**The maximum zone-centre phonon frequency without LO shift of GeTeSe (single layer) and the biaxial strain in its plane that delivers it**

Calculations with SevenNet-0, run in SevenNet 0.13.0, are used to find the biaxial strain in its plane that brings the maximum zone-centre phonon frequency without LO shift of GeTeSe (single layer) to 218.61 cm⁻¹, allowing 0.40 cm⁻¹ either way. The calculations can only be run at a fixed set of settings, however: -1, -0.5, 0, +0.5 and +1 %.

The first run, at 0 %, gives 216.38 cm⁻¹. So far the value is too low, and with a single run there is no telling which direction helps. At -0.5 %, the second run gives 218.46 cm⁻¹. The run at -0.5 %, with 218.46 cm⁻¹, meets the target, so we can stop after two runs.